The question is at which biaxial strain in the (001) plane the mean nearest-neighbour distance of Ti2NiPd3Ge3 (Amm2) reaches 2.5209 Å, within 0.0008 Å. This can be answered with calculations using PBEsol in GPAW. Only the following settings can be run: -2.25, -1.5, -0.75 and 0 %.

At 0 % the result is 2.5229 Å.

So far the result is too high, and because stretching a crystal usually moves its atoms apart, the search moves to -1.5 %. That run gives 2.5129 Å.

The target lies between the results at -1.5 % and 0 %, so the next run is at -0.75 %, between the two. It gives 2.5210 Å.

That falls within the tolerance around the target, which ends the search.

Exactly 2.5209 Å would lie at about -0.759 %, judging by interpolation between the runs.